The share of Al replaced by Ir at which the lattice parameter c of Al (I4/mmm) reaches 3.97 Å, within 0.01 Å, is determined from calculations with PBEsol in VASP 6.6.1. The set of settings for which runs are possible is limited to 0, 1.56, 3.12 and 6.25 %.

Starting at 0 %, the calculation yields 4.04 Å. Since the value at the extreme setting used first was too high, the search was continued on the only remaining side, with 1.56 %. A value of 4.01 Å was obtained. The straight line through the two latest values crosses the target at roughly 3.6 %. Accordingly, 3.12 % is chosen as the nearest available setting, and 3.99 Å is obtained. Although the last step was in the correct direction, it was too small. A run at 6.25 %, further along, yields 3.97 Å. The target value, 3.97 Å, is thus reached within the tolerance, and the search was stopped.